Calculations with r2SCAN in the unnamed code are used to find which of 15 crystals that contain aluminium has a minimum direct gap of 2.23 eV, within 0.10 eV. They are made for one candidate at a time.

We begin from the volume per atom of the candidates, available from earlier calculations and listed below.

| candidate | structure | volume per atom (Å³) |
|---|---|---|
| AlGaInAs3 | P6_3mc | 24.65 |
| AlBiO3 | R-3 | 15.04 |
| YScAl2O6 | I-42m | 9.68 |
| Al2GaB2As5 | Imm2 | 18.93 |
| AlS | Pnnm | 23.18 |
| ScAl2InO6 | P-3m1 | 10.61 |
| AlInO3 | I4/mcm | 9.87 |
| Sr4NbAlO8 | C2/m | 13.66 |
| AlB2SbP2 | P3m1 | 16.82 |
| ZnAlNO | Pmc2_1 | 11.03 |
| AlIn4Sb5 | R3m | 34.01 |
| LaAlO3 | cubic perovskite | 10.86 |
| ScAlInN3 | P3m1 | 10.76 |
| Al5GaP6 | P3m1 | 20.51 |
| Al3BN4 | Cmc2_1 | 9.17 |

For crystals that contain aluminium, previous results indicate that the volume per atom and the minimum direct gap tend to move in opposite directions, those with a larger volume per atom mostly having a smaller minimum direct gap. We use this to pick candidates. For AlGaInAs3, the first candidate, the calculation gives a minimum direct gap of 0.59 eV. This is too low, so the next candidate should have a smaller volume per atom: AlBiO3, with a volume per atom of 15.04 Å³. It gives 3.87 eV. The two latest results, taken on a straight line, point to a volume per atom of roughly 19.84 Å³. We choose Al5GaP6, whose volume per atom of 20.51 Å³ is the nearest remaining, and obtain 2.61 eV. By a linear estimate the target should lie at a volume per atom of about 22.16 Å³. No remaining candidate is closer than AlS, at 23.18 Å³, and its result is 2.19 eV. The search ends with AlS, whose value of 2.19 eV is close enough to 2.23 eV. It took four runs.